The question is simple to state: what pressure gives Sn3Se2S (P-3m1) a lattice parameter a of 4.176 Å, to within 0.005 Å? Calculations with vdW-DF-C09 in SIESTA provide the answer. For this question, I am limited to 0, 1.5, 3 and 4.5 GPa.

The first run, at 3 GPa, gives 4.146 Å. My result is too low at this point. Since pressure usually shortens the lattice parameters, the next setting should be 0 GPa. It gives 4.211 Å. A linear estimate based on the last two runs gives about 1.6 GPa. Since 1.5 GPa is the nearest setting available, I run it and find 4.177 Å. That is close enough to the target of 4.176 Å, and I stop after three runs.